Setting the Fermi velocity of Zn2CuAu (Heusler) through adjustment of the strain along [111] under uniaxial stress

This section determines, by r2SCAN+D3(BJ) calculations in VASP 6.6.1, the strain along [111] under uniaxial stress that brings the Fermi velocity of Zn2CuAu (Heusler) to 14.163 ×10⁵ m/s with a tolerance of 0.009 ×10⁵ m/s. Each structure had already been relaxed with PBE, and these calculations were performed on the resulting geometries. The available runs are restricted to -2, -1, 0, +1 and +2 %.

Starting at 0 % yields 14.227 ×10⁵ m/s. The value is too high. With only one point there is no indication of direction, so a second run follows at +2 %, giving 14.086 ×10⁵ m/s. A straight line through the last two runs reaches the target at about +0.9 %. The nearest available setting is +1 %, which gives 14.159 ×10⁵ m/s. This falls within tolerance, so the search is complete after three runs.